Our aim is to find the pressure at which GeBi4Te7 (P-3m1) has a lattice parameter a of 4.362 Å, within 0.006 Å. To this end we carry out a series of rev-vdW-DF2 calculations in VASP. In answering this, we are restricted to the settings at which a run can be made, namely 0, 1, 2, 3 and 4 GPa.

We begin at 2 GPa, where the calculation yields 4.331 Å. So far the result is too low. Physics tells us that pressure usually shortens the lattice parameters, and following that hint we move to 0 GPa, where the value comes out at 4.390 Å. A straight line through the last two runs reaches the target at about 0.9 GPa. The nearest available setting is 1 GPa, which gives 4.359 Å. The result therefore lies close enough to the target of 4.362 Å, and we stop after three runs.